Which of these 12 crystals of four elements has a band gap of 0.61 eV, within 0.09 eV? To answer that, the candidates were calculated one at a time with r2SCAN in VASP 6.6.1.

We already have the formation energy of each candidate from previous calculations. They are:

```
candidate            formation energy (eV/atom)
InCdAsTe (R3m)                          -0.4354
LuTaPb2O6 (P4/mmm)                      -2.4839
HfTiPb3O7 (I4mm)                        -2.4069
LiTl2SbI6 (Fm-3m)                       -0.7870
KAgGeS3 (P2_1)                          -0.6929
LaYIn2O6 (P4/mmm)                       -2.3856
Hf2CoNi3Si4 (C222)                      -0.7635
Ba2WMoO8 (I-4)                          -2.8413
Mg2CuCl2O2 (I4/mmm)                     -1.6430
GeSn4PbTe6 (C2/m)                       -0.2491
ZrHfN2O (Cm)                            -2.4686
CaCdBiF (P4/nmm)                        -1.7766
```

For crystals of four elements, earlier results suggest a trend: the formation energy and the band gap tend to move in opposite directions, so those with a higher formation energy mostly have a smaller band gap. This guides which one to pick.

1. The first candidate is ZrHfN2O, and its band gap comes out at 2.19 eV.
2. The value is too high. Going to a higher formation energy leads to CaCdBiF at -1.7766 eV/atom, which gives 0.66 eV.

That is close enough to 0.61 eV, so the search stops with this crystal.